The volume per atom of Sc3InN4 (P4/mmm) depends on the strain along [001] under uniaxial stress. We look for the setting that gives 11.570 Å³, within 0.005 Å³. Each run uses PBEsol in VASP. Our data set gives results at 0, +0.5, +1 and +1.5 % only.

We begin with +1 %. This gives 11.629 Å³. Physics points the way here: stretching a crystal usually gives it more volume. With the value too high, we pick 0 %. The result is 11.567 Å³. The result is within the tolerance, so no further run is needed. Interpolation between the runs puts exactly 11.570 Å³ at about +0.048 %.